## Searching crystals of space group C2/c for a given transverse speed of sound

Which of 10 crystals of space group C2/c has a transverse speed of sound of 2.05 km/s, within 0.07 km/s? I calculate the transverse speed of sound with MACE-MPA-0 in MACE, one candidate at a time.

The table below lists the volume per atom of each candidate, taken from earlier calculations.

| candidate | volume per atom (Å³) |
|---|---|
| Fe2Pd | 13.399 |
| In2CuSn2 | 24.140 |
| NaSbO2 | 16.076 |
| AlCo2Cu | 11.648 |
| CaAg2O2 | 18.885 |
| ZrHfTiN3 | 11.268 |
| BaCuAgO2 | 18.272 |
| NaFeSn2O6 | 14.370 |
| LiZn2O3 | 9.603 |
| Ga2GeO5 | 11.437 |

In earlier results for crystals of space group C2/c, the volume per atom and the transverse speed of sound mostly move in opposite directions: a larger volume per atom usually means a lower transverse speed of sound. I let this guide the search.

My first calculation is for ZrHfTiN3, which gives 3.84 km/s. This is too high, so I take a crystal with a larger volume per atom next: CaAg2O2, whose volume per atom is 18.885 Å³. It gives 1.47 km/s. I draw a straight line through the last two points and read off a volume per atom of about 17.021 Å³. Among those left, NaSbO2 (16.076 Å³) is nearest, and I get 2.04 km/s. So this crystal is the one I wanted, and I stop here.